**Finding a crystal with a given minimum direct gap among crystals of four elements**

The task is to find, among 13 crystals of four elements, one with a minimum direct gap of 1.268 eV to within 0.100 eV. I run PBEsol in GPAW 26.7.0 for one candidate after another. The mean nearest-neighbour distance of each candidate is known from earlier calculations and is listed below.

```
candidate	structure	mean nearest-neighbour distance (Å)
LiGeBO4	I-4	1.59
TiCdAsP	R3m	2.39
ZrTiPb2O6	R3m	2.05
Zr2HfTiO8	P-4m2	2.03
MgZnCd2O4	Pm	2.02
KAs4BrO6	P6/mmm	2.08
Zn2SiSnO6	R3	1.88
Al2GaInSe6	Pm	2.40
Ba3SrSn4O12	Pmm2	2.19
ScAl2BiO6	I-42m	1.97
Zr2HfSiO8	Amm2	1.91
LiInTl2Cl6	P4/mmm	2.62
MgHfTiO5	C2/m	1.95
```

The choice follows what earlier results show for crystals of four elements, namely that the minimum direct gap tends to fall as the mean nearest-neighbour distance rises.

For TiCdAsP, the first candidate, the minimum direct gap comes out as 1.162 eV.

The result is below the target. Next is Ba3SrSn4O12, with a smaller mean nearest-neighbour distance of 2.19 Å, which gives 1.287 eV.

With this crystal the search is complete after two runs.